This part looks for a crystal among 14 crystals that contain iron whose Fermi velocity is 4.40 ×10⁵ m/s, with a tolerance of 0.10 ×10⁵ m/s. Candidates are calculated one after the other with PBEsol, using SIESTA 5.4.2. The mean nearest-neighbour distance of each candidate is already known from earlier calculations and is listed in the table below.

| candidate | structure | mean nearest-neighbour distance (Å) |
|---|---|---|
| Fe3Pt | P4/mmm | 2.49 |
| SrFeO2 | P4/mmm | 2.10 |
| FeCoNi | P3m1 | 2.46 |
| FeCuSe2 | P3m1 | 2.36 |
| TiFe2Sn | Heusler | 2.59 |
| LiFeS2 | P-3m1 | 2.34 |
| FeNi3 | Pmmm | 2.46 |
| ZnFeTe2 | P-3m1 | 2.61 |
| FePt | R-3m | 2.66 |
| FeRu2Si | Heusler | 2.54 |
| Fe2Co | Fmmm | 2.42 |
| NaFeO2 | R-3m | 2.13 |
| FePt | P4/mmm | 2.66 |
| FeS | NiAs type | 2.28 |

For crystals that contain iron, previous calculations suggest that a larger mean nearest-neighbour distance usually goes together with a higher Fermi velocity. The search made use of this trend.

NaFeO2 is calculated first, with a result of 1.05 ×10⁵ m/s.

Since the result is below the target, a crystal with a larger mean nearest-neighbour distance is chosen next. This is ZnFeTe2, whose mean nearest-neighbour distance is 2.61 Å, and it gives 4.00 ×10⁵ m/s.

The value is too low. The next choice is therefore FePt (R-3m), which has a larger mean nearest-neighbour distance of 2.66 Å, and its result is 4.37 ×10⁵ m/s.

Since this lies within the tolerance, this crystal is the one being searched for.